Search over biaxial strain in the (001) plane for a prescribed density of states near the Fermi level of TiMo (Cmmm)

This search determines the biaxial strain in the (001) plane that brings the density of states near the Fermi level of TiMo (Cmmm) to 1.156 states/eV per atom, within 0.007 states/eV per atom. Calculations use r2SCAN and are performed in GPAW. Runs are available only at the following settings: -1.5, -0.75, 0, +0.75 and +1.5 %.

First run: setting 0 %, result 1.117 states/eV per atom.

The value is too low, and the direction of change is not yet known. A second run at +0.75 % gives 1.085 states/eV per atom.

Assuming a linear dependence between the last two runs gives −0.91 %. The closest setting available, −0.75 %, yields 1.159 states/eV per atom.

The tolerance is met. No further runs are made.

Runs, in chronological order:

```
strain (%)  DOS within 0.2 eV of the Fermi level (states/eV per atom)
0                                                               1.117
0.75                                                            1.085
−0.75                                                           1.159
```